Selecting from crystals of two elements by maximum atomic spin moment

This entry records a search among 11 crystals of two elements for one with a maximum atomic spin moment of 1.59 μB, within 0.10 μB. Candidates are calculated one after another with PBEsol, using Quantum ESPRESSO 7.5.

The candidates and their density of states near the Fermi level, taken from earlier calculations, are shown below.

| candidate | DOS within 0.2 eV of the Fermi level (states/eV per atom) |
|---|---|
| MnSn2 (I4/mcm) | 0.5 |
| FePd3 (P4/mmm) | 0.8 |
| CoCu (Amm2) | 0.8 |
| MnRh (CsCl type) | 0.8 |
| FeNi (WC type) | 0.9 |
| Co3Ir (P-6m2) | 1.1 |
| Fe2Ni (antifluorite) | 1.1 |
| FePd3 (Cu3Au type) | 0.9 |
| NiCu (P4/nmm) | 1.1 |
| Co4Ru (C2/m) | 1.5 |
| NiPd (Pmmn) | 1.6 |

Earlier results for crystals of two elements show that those with a higher density of states near the Fermi level mostly have a smaller maximum atomic spin moment, which guides the choice of candidate.

Starting with FePd3 (Cu3Au type), the result is 3.33 μB. Too high, so Co4Ru is chosen next for its higher density of states near the Fermi level of 1.5 states/eV per atom. Its result is 1.56 μB. This is the crystal that matches 1.59 μB, so the search finishes here.